## Finding the shear strain between [0001] and [1-100] that gives Ag3Pd3Sn2 (R3m) a wanted mean nearest-neighbour distance

We want the mean nearest-neighbour distance of Ag3Pd3Sn2 (R3m) to come to 2.7520 Å, within 0.0010 Å, by changing the shear strain between [0001] and [1-100]. Calculations with PBEsol in VASP show when it does. Keep in mind that runs can be done at 0, +2.25, +4.5 and +6.75 % and nowhere in between.

The search begins at 0 %, which gives 2.7579 Å.

The first result, taken at an end of the range, was too high. That leaves settings on one side only, so we go on with +2.25 %, which yields 2.7515 Å. This is within the tolerance, so the search stops here.